We searched for the biaxial strain in the (100) plane that brings the in-plane stress of MgMnZnN3 (Cc) to -2.614 GPa within 0.500 GPa, calculating each setting with PET-OMat-S in UPET 0.3.1. The available runs are restricted to -2.4, -1.2, +1.2 and +2.4 %, and intermediate settings were not computed.

We started at +2.4 %, which gives 5.381 GPa.

Given that more stretching needs more tensile stress, a value that is too high points toward -1.2 %, and the run there gave -2.625 GPa. The target, -2.614 GPa, is thus reached within the tolerance after two runs, and the search ends.